Among 16 crystals of space group P-4m2, find one with an elastic constant C11 of 181.9 GPa (tolerance 10.0 GPa). Calculations: PBEsol in Quantum ESPRESSO 7.5, one candidate per run. Previous calculations provide the mean nearest-neighbour distance for each candidate, listed below.

```
candidate,mean nearest-neighbour distance (Å)
Zn2TeS,2.426
AlBAs2,2.216
ScIn5N6,2.139
GaAl3As4,2.458
GaAlAs2,2.455
YAlN2,2.026
KYMgN2,2.397
Cd2TeS,2.621
Ge3Sn,2.524
GaBN2,1.703
Si2GeSn,2.468
B2AsN,1.771
AlAgTe2,2.674
B2AsP,1.996
Hg2TeS,2.642
Al2AsP,2.406
```

For crystals of space group P-4m2, previous calculations show mean nearest-neighbour distance and elastic constant C11 mostly moving in opposite directions: a larger mean nearest-neighbour distance, a lower elastic constant C11. The choice follows from that. Starting with GaBN2: 528.2 GPa. Since the value is too high, the next candidate is Si2GeSn, whose mean nearest-neighbour distance is larger (2.468 Å). Result: 136.4 GPa. By a linear estimate the target needs a mean nearest-neighbour distance of about 2.379 Å. I ran KYMgN2 (2.397 Å), the nearest remaining, and got 102.0 GPa. That went against the rule of thumb: KYMgN2 is further from the target, so more than the mean nearest-neighbour distance matters. As the value fell short of the target, AlBAs2, whose mean nearest-neighbour distance is smaller at 2.216 Å, was calculated next and gave 186.9 GPa. That is the one, so no further candidates need to be checked.